# A target band gap among crystals that contain phosphorus

Which of 10 crystals that contain phosphorus has a band gap of 1.103 eV, within 0.050 eV? To answer this, candidates are calculated one after another with LDA in FLEUR. The calculations used crystal structures that had been relaxed beforehand with r2SCAN.

For every candidate, the mean atomic mass is known beforehand, as shown below.

```
candidate,structure,mean atomic mass (u)
CuGePF,P4/mmm,46.5
Ga3BP2N2,P-4m2,38.7
TaNb3As2P2,Pmm2,83.9
Mg3P2,P-3m1,27.0
Al2SbP,P3m1,51.7
Ba6AsPN2,Fm-3m,95.8
GaP,rock salt,50.3
TaP,rock salt,106.0
BaMg2P2,I4/mmm,49.6
LiZnP,half-Heusler,34.4
```

The next candidate was chosen using a trend from earlier results for crystals that contain phosphorus: a higher mean atomic mass mostly goes with a smaller band gap. GaP is calculated first, with a result of 0.000 eV. This is too low, so a crystal with a lower mean atomic mass is next: Mg3P2, whose mean atomic mass is 27.0 u. It gives 1.130 eV. This is within the tolerance, and the search ended after two runs with this crystal.